Among 15 crystals of four elements, I searched for one whose maximum zone-centre phonon frequency without LO shift is 542 cm⁻¹ to within 20 cm⁻¹. Each candidate was calculated separately with SevenNet-0 in SevenNet 0.13.0.

Earlier calculations provide the mean nearest-neighbour distance for all candidates. I list them here.

| candidate | structure | mean nearest-neighbour distance (Å) |
|---|---|---|
| ZrAl2PbO6 | P4/mmm | 2.003 |
| Cr2GaAuO4 | C2/m | 2.028 |
| TiSnPb2Se6 | Pmm2 | 2.603 |
| Ba3Sc2HfO9 | P-3m1 | 2.269 |
| NaLaCd4P4 | P2/m | 2.700 |
| Ce2ZrZnO6 | Fm-3m | 2.193 |
| Li2ScInO4 | I-4m2 | 2.147 |
| SrSc2ZrO6 | R32 | 2.067 |
| Hf3TiC3N | R3m | 2.255 |
| InCuPCl | P-6m2 | 2.608 |
| TaAlSn2O6 | Fm-3m | 2.108 |
| SnPbSO2 | I4mm | 2.386 |
| SrCaCd2O4 | P4/mmm | 2.304 |
| Li2TaNbO6 | P4/mmm | 2.140 |
| ZrHfSn2O6 | R3m | 2.076 |

Earlier results for crystals of four elements show that those with a larger mean nearest-neighbour distance mostly have a lower maximum zone-centre phonon frequency without LO shift. I use this to guide the choice. I started with TaAlSn2O6 and obtained 869 cm⁻¹. To bring the value down, I picked SnPbSO2, with a larger mean nearest-neighbour distance (2.386 Å), and got 510 cm⁻¹. From a straight line through the last two results, the target lies at a mean nearest-neighbour distance of about 2.361 Å. The run for SrCaCd2O4, the nearest remaining candidate at 2.304 Å, gave 543 cm⁻¹. This crystal is the one I was looking for.